**Search among crystals of space group P4/nmm for a specified maximum zone-centre phonon frequency without LO shift**

We sought, among 10 crystals of space group P4/nmm, a crystal with a maximum zone-centre phonon frequency without LO shift of 405.99 cm⁻¹, within 10.00 cm⁻¹. The maximum zone-centre phonon frequency without LO shift was calculated for one candidate at a time with PET-OMat-S in UPET 0.3.1.

Earlier calculations provide the mean nearest-neighbour distance for every candidate. These values are collected in the following table.

| candidate | mean nearest-neighbour distance (Å) |
|---|---|
| MnZnSb2 | 2.773 |
| PbClF | 2.750 |
| NaCdSb | 3.075 |
| NaMgGe | 2.926 |
| TiVSi | 2.483 |
| Bi | 3.280 |
| ZrTiGe | 2.649 |
| TaRh | 2.634 |
| CuBiSeO | 2.434 |
| RuWN | 2.302 |

Earlier results for crystals of space group P4/nmm show that those with a larger mean nearest-neighbour distance mostly have a lower maximum zone-centre phonon frequency without LO shift, and this trend was used to guide the choice of candidates. The calculation for PbClF, the first candidate, gives 282.26 cm⁻¹. The value lies below the target. The next candidate, TiVSi, has a smaller mean nearest-neighbour distance of 2.483 Å and yields 406.72 cm⁻¹. The search thus ends with this crystal, whose value agrees with the target of 405.99 cm⁻¹ within the tolerance.